The question here is which of 10 crystals that contain carbon has a band gap of 5.53 eV, within 0.20 eV. The band gap is calculated with HSE06 in VASP, one candidate at a time. The crystal structures were relaxed beforehand with a different method, PBEsol.

The table below gives the mean atomic mass of every candidate, which is known beforehand.

| candidate | mean atomic mass (u) |
|---|---|
| AlInCO (P6_3mc) | 42.45 |
| Ge2CO6 (C222) | 28.14 |
| KCaCO3F (P-6m2) | 22.60 |
| Na2MgC2O6 (R-3) | 17.30 |
| Ba2Ag2SeC (P-6m2) | 96.90 |
| Mn2FeC6N6 (P-31m) | 21.46 |
| In2CO (P-6m2) | 64.41 |
| CO2 (P6_3/mmc) | 14.67 |
| Y3TlC (Pm-3m) | 96.62 |
| TiSiC2 (R3m) | 24.99 |

In earlier results for crystals that contain carbon, the band gap was mostly smaller when the mean atomic mass was higher. The next candidate is chosen with this in mind.

The search begins with Y3TlC, and the result is 0.00 eV.

The value lies below the target. The next candidate, Ge2CO6, has a lower mean atomic mass of 28.14 u and yields 5.50 eV.

That matches the target of 5.53 eV, so this crystal is the one sought.